Which of 10 crystals of space group Pmmn has a maximum zone-centre phonon frequency without LO shift of 549.6 cm⁻¹, within 20.0 cm⁻¹? We calculate the maximum zone-centre phonon frequency without LO shift for one candidate at a time with r2SCAN in VASP. The following table gives the known volume per atom of the candidates. All values are from earlier calculations.

```
candidate,volume per atom (Å³)
RuB2,9.0
TiTaC2,10.7
CaMgO2,11.6
MgCdO2,11.3
AlAg,16.3
NiSi,11.3
SnPbTeS,29.5
AlNi,11.9
AlCu,13.2
Ag3Sn,18.8
```

For crystals of space group Pmmn, earlier results link the two properties. Those with a larger volume per atom mostly have a lower maximum zone-centre phonon frequency without LO shift. The next candidate is chosen on this basis.

The first candidate is SnPbTeS. Its maximum zone-centre phonon frequency without LO shift comes out as 167.8 cm⁻¹.

Too low. We pick a candidate with a smaller volume per atom, Ag3Sn (18.8 Å³). The result is 153.3 cm⁻¹.

Against the rule of thumb, Ag3Sn moved away from the target. Other factors than volume per atom matter too. We go on. Since that is too low, we choose RuB2, with a smaller volume per atom of 9.0 Å³, and obtain 830.8 cm⁻¹.

A linear estimate from the last two results gives a volume per atom of about 13.1 Å³. The closest remaining candidate is AlCu, at 13.2 Å³. The result is 355.9 cm⁻¹.

The last two results give a linear estimate: a volume per atom of about 11.5 Å³. Of the candidates left, CaMgO2 is closest, at 11.6 Å³. It gives 551.0 cm⁻¹.

This crystal meets the target of 549.6 cm⁻¹. The search ends here.